Setting pressure to obtain a target volume per atom for HfSnSe3S (P3m1)

This search looked for the pressure that brought the volume per atom of HfSnSe3S (P3m1) to 22.3 Å³, with a tolerance of 0.1 Å³, using LDA in GPAW 26.7.0. Calculations could be carried out only at 0, 1.5, 3 and 4.5 GPa.

The search began at 0 GPa, which gave 23.2 Å³.

At this point the result was too high. It is known that pressure lowers the volume per atom. The search therefore moved to 1.5 GPa, which gave 22.3 Å³.

This met the tolerance, and no further runs were needed. In total, two runs were made.